## Finding the biaxial strain in the (001) plane that gives ZrHfNb2O8 (Amm2) a chosen volume per atom

At which biaxial strain in the (001) plane does the volume per atom of ZrHfNb2O8 (Amm2) reach 11.16 Å³, within 0.03 Å³? Calculations with PET-MAD-S 1.6 in UPET 0.3.1 answer this. Calculations are available only at the following settings: -2, -1, 0, +1 and +2 %.

The search begins at 0 %, where the result is 10.81 Å³. The value so far is too low. Since stretching a crystal usually gives it more volume, the next setting should lie on the side this indicates, so we try +1 %. It gives 10.98 Å³.

From a straight line through the two most recent results, the target lies at about +2.1 %. So the next run is at +2 %, the nearest available setting. It gives 11.15 Å³. The result lies within the tolerance, so no further runs are needed.